In this example, the question is at which biaxial strain in the (001) plane the minimum direct gap of ZnS (zinc blende) reaches 2.451 eV, within 0.003 eV. To answer it, we run calculations with PBEsol+D3 in SIESTA 5.4.2. In this tutorial, the only settings we can run are -1, 0, +1 and +2 %.

Our first try is at 0 %, and it gives 2.443 eV. This value is below the target, and one point alone does not show the direction to move. A second run at +2 % gives 2.261 eV. The result got worse, which means the direction was wrong. A run at -1 %, on the other side, gives 2.451 eV. We are now within the tolerance, which ends the search after three runs.